Picking a crystal from crystals of four elements to match a set mean nearest-neighbour distance

Question: which of these 12 crystals of four elements reaches a mean nearest-neighbour distance of 1.8622 Å, within 0.0300 Å? I answer it by calculating candidates one by one with PET-OMat-S in UPET.

The mean atomic mass of each candidate is already known and listed below.

```
candidate            mean atomic mass (u)
Zn2BeSeS2 (P3m1)                       47
Nb4Al6Ag3Si3 (Pmm2)                    59
AlGaIn2N4 (Pm)                         48
Al2Ga2As3P (Pm)                        56
CaZr2PbO6 (P4/mmm)                     53
K2NaRhF6 (Fm-3m)                       32
LiCuB2C2 (P-3m1)                       19
Ni2Pt2SiGe (P4mm)                     101
CoIrRuSi6 (Imm2)                       58
Al2In2Sb3As (Fmm2)                     90
LiCo2S2O2 (Cm)                         32
TaNb3CN3 (Pmm2)                        64
```

In earlier results for crystals of four elements, the mean nearest-neighbour distance is mostly larger when the mean atomic mass is higher. This tells me which candidate to try.

I start with Al2In2Sb3As, whose mean nearest-neighbour distance comes out as 2.6388 Å. The result is above the target. Next I try LiCuB2C2, whose mean atomic mass is lower (19 u), and obtain 1.8584 Å. With this I have found the crystal for the target of 1.8622 Å after two runs.